### TiSe2 (single layer): the biaxial strain in its plane that gives a chosen film height

Calculations with r2SCAN in GPAW are used to find the biaxial strain in its plane that brings the film height of TiSe2 (single layer) to 3.138 Å, within 0.009 Å. Calculations can be done at -3, -1.5, 0, +1.5 and +3 % and at no other setting.

Starting at 0 %, the result is 3.046 Å. This is too low, and one run does not show which way to go, so a second run is made at +1.5 %. It gives 3.003 Å. A linear estimate from the last two runs puts the target at about -3.2 %. The nearest available setting, -3 %, gives 3.134 Å. The search ends here, after three runs: -3 % gives 3.134 Å, close enough to 3.138 Å.